### Searching point defects in crystals that contain oxygen for one with a wanted change in volume per atom

You wanted to know which of the 8 point defects in crystals that contain oxygen has a change in volume per atom of 3.6 %, within 0.2 %. Since the change in volume per atom has to be calculated for one candidate at a time, I ran them one after another with r2SCAN+rVV10+SOC in the unnamed code.

Each candidate's distance to the site's neighbours was already available from earlier calculations, and the table below lists them.

```
candidate  crystal structure                      defect  mean distance to neighbours (Å)
PbO                   P6_3mc  Sb-doped, cell of 32 atoms                             2.07
TiO2                I4_1/amd                    5.56% Pd                             1.98
SnO                   P4/nmm  Pb-doped, cell of 32 atoms                             2.36
PbO2                    Pa-3                    6.25% Ge                             1.94
GaAgO2                  R-3m  Pb-doped, cell of 52 atoms                             2.20
RuO2                  rutile                    12.5% Cd                             2.18
ZnO              zinc blende                    6.25% Pb                             2.31
NbAlO4                  C2/m                      25% Ga                             1.97
```

In earlier results for point defects in crystals that contain oxygen, the ones with a larger distance to the site's neighbours mostly have a larger change in volume per atom too, so I picked candidates with that in mind. The search began with Sb-doped PbO, at -1.2 %. Being too low, the result pointed to a crystal with a larger distance to the site's neighbours. That was ZnO with 6.25% Pb, at 2.31 Å, with a result of 3.6 %. That makes this crystal the one being looked for, and the search stops here.